# Choosing the biaxial strain in the (001) plane at which Si3N4 (I-43d) attains a required density

This section looks for the biaxial strain in the (001) plane at which the density of Si3N4 (I-43d) comes to 3.43 g/cm³ (to within 0.01 g/cm³). The calculations use PBEsol in VASP 6.6.1. Calculations can be run only at the following settings: -2, -1, 0, +1 and +2 %.

A first calculation at 0 % yields 3.46 g/cm³. So far the result is too high. Given that stretching a crystal usually lowers its density, the setting on the side indicated is +2 %, and it yields 3.40 g/cm³.

Drawing a straight line through the last two results, we expect the target at about +1.0 %. The nearest setting we can use is +1 %. It gives 3.43 g/cm³. That meets the target: at +1 % the result is 3.43 g/cm³, found after three runs.